The search seeks, among 14 films with (11-20) faces that contain phosphorus, one with an electron affinity of 3.956 eV to within 0.040 eV, calculating each candidate in turn with PBE in VASP 6.6.1. Earlier calculations give the following band gaps for the candidates.

| candidate | crystal structure | film | band gap (eV) |
|---|---|---|---|
| La2ZnP2Te(11-20) | P-6m2 | 6.9 Å | 0.8 |
| InBP2(11-20) | – | 7 Å, P at the surface | 0.6 |
| Al5Ga5As6P4(11-20) | – | 10 Å, P at the surface | 0.9 |
| In5SbAsP3(11-20) | R3m | 4.3 Å | 1.6 |
| Mg2PBr(11-20) | R3m | 16.9 Å | 0.8 |
| BP(11-20) | wurtzite | 4.8 Å | 0.2 |
| Al4GaAs4P(11-20) | R3m | 4.0 Å | 1.9 |
| In3SbP2(11-20) | P3m1 | 4.4 Å | 1.6 |
| Al4Bi2SbP(11-20) | P3m1 | 10.8 Å | 0.8 |
| GaIn4P5(11-20) | R3m | 8.3 Å | 1.3 |
| Ga3AsP2(11-20) | P3m1 | 3.9 Å | 1.8 |
| AlBPN(11-20) | P3m1 | 7.9 Å | 1.7 |
| Al3GaAs3P(11-20) | R3m | 8.0 Å | 1.2 |
| Al2PN(11-20) | P3m1 | 8.7 Å | 1.1 |

Among films with (11-20) faces that contain phosphorus, a larger band gap has mostly gone with a smaller electron affinity in earlier results. The choice of candidates follows this rule.

The first candidate, Al3GaAs3P(11-20), gives an electron affinity of 4.164 eV. The value is too high. GaIn4P5(11-20) is calculated next, because its band gap of 1.3 eV is larger. The result is 3.962 eV. This crystal meets the criterion, and the search concludes after two runs.